## Films that contain cobalt screened for a given density of states near the Fermi level

The aim was to find which of 9 films that contain cobalt had a density of states near the Fermi level of 0.622 states/eV per atom, within 0.020 states/eV per atom. The density of states near the Fermi level was calculated for one candidate at a time with PBEsol in GPAW.

Values of the mean nearest-neighbour distance from earlier calculations are given below for all candidates.

```
candidate          crystal structure                     film  mean nearest-neighbour distance (Å)
CoW2B2(100)                     Immm                    7.9 Å                                 2.05
Co3Cu2(001)                        –   9 Å, Cu at the surface                                 2.45
CoMoGe2(100)                    P2_1                    9.6 Å                                 2.36
TiCoSiGe(100)                 Pmn2_1                    7.6 Å                                 2.37
CoRu(111)                          –   8 Å, Ru at the surface                                 2.45
Co2AsI(11-20)                  P-6m2                   10.8 Å                                 2.39
Fe3Co2Ni5B10(010)                  –   7 Å, Co at the surface                                 1.92
Co3Ni2(0001)                       –  10 Å, Ni at the surface                                 2.43
Al5CoNi(010)                      Cm                    5.6 Å                                 2.37
```

Among films that contain cobalt, earlier results had shown that the density of states near the Fermi level was mostly higher where the mean nearest-neighbour distance was larger. The candidates were picked with this in mind. The search began with Co3Cu2(001), which gave 1.011 states/eV per atom. Too high, so the search moved to a smaller mean nearest-neighbour distance, choosing CoMoGe2(100) at 2.36 Å. It gave 0.778 states/eV per atom. The result was too high. Next came CoW2B2(100), with a smaller mean nearest-neighbour distance of 2.05 Å, which gave 0.629 states/eV per atom. The crystal sought had been found, after three runs.